## Dependence of the volume per atom of ZrTiGe2O6 (R3m) on strain along [0001] under uniaxial stress

The strain along [0001] under uniaxial stress is varied until the calculated volume per atom of ZrTiGe2O6 (R3m) comes within 0.02 Å³ of 12.87 Å³. All runs use PBEsol in GPAW 26.7.0. No settings other than -2.4, -1.2, 0, +1.2 and +2.4 % are accessible to calculation.

The initial run is made at 0 % and gives 13.06 Å³. At this stage the result was too high. It is known that stretching a crystal usually gives it more volume. Accordingly, the search moved to -2.4 %, where the calculated value was 12.87 Å³. This satisfies the tolerance. In total the search comprised two runs.